# The strain along [010] under uniaxial stress at which Ni5Pt2IrSi8 (Pm) reaches a given transverse strain

Goal: the strain along [010] under uniaxial stress where Ni5Pt2IrSi8 (Pm)'s transverse strain comes to -0.372 %, within 0.070 %. Calculations are done with PET-OMat-S in UPET 0.3.1. Runs are possible only at -1.6, -0.8, +0.8 and +1.6 %.

First run: -1.6 %. Result: 0.751 %. The value so far is too high. We know that a crystal that is stretched in one direction usually shrinks across it. So the next setting is +0.8 %. It gives -0.220 %. This moved toward the target, but not far enough. The next run is at +1.6 %. It gives -0.545 %. Settings +0.8 % and +1.6 % are neighbours. The target -0.372 % lies between their results. Neither result is close enough. +0.8 % comes closest, with -0.220 %. On a straight line between the two, the target is reached at about +1.17 %.

All runs described above are listed here in order.

| strain (%) | transverse strain (%) |
|---|---|
| -1.6 | 0.751 |
| 0.8 | -0.220 |
| 1.6 | -0.545 |